The lattice parameter c of Ti6Nb2Si7Ge (Pmmm) should come to 15.081 Å, within 0.003 Å. I search over the pressure, with PET-MAD-S 1.6 in UPET. Runs are possible at 0, 2, 4 and 6 GPa only.

First run, at 0 GPa: 15.145 Å. So far the result is too high. I know that pressure usually shortens the lattice parameters. That points to 2 GPa, and there I got 15.122 Å. The last two points, joined by a straight line, put the target near 5.6 GPa. Closest available: 6 GPa. It gives 15.080 Å. That is within the tolerance, so I stop here.